This section follows a search for the thickness of a film with (001) faces at which the mean nearest-neighbour distance of InN (rock salt) equals 2.307 Å within 0.001 Å, using PET-OMat-S in UPET 0.3.1. It is worth keeping in mind that the runs are limited to a fixed set of settings, namely 4.7, 7.1, 9.4 and 11.8 Å.

The first run, at 11.8 Å, gives 2.333 Å. Since the first run, made at the end of the range, gave a value that was too high, every setting that could lower it lies on the same side. We take 9.4 Å next and find 2.329 Å. We continue in the same direction to 7.1 Å, since the last step did not go far enough, and obtain 2.322 Å. The change was in the right direction, yet too small. Going further, to 4.7 Å, gives 2.306 Å. Since this lies within the tolerance, no further runs are needed. In total the search took four runs.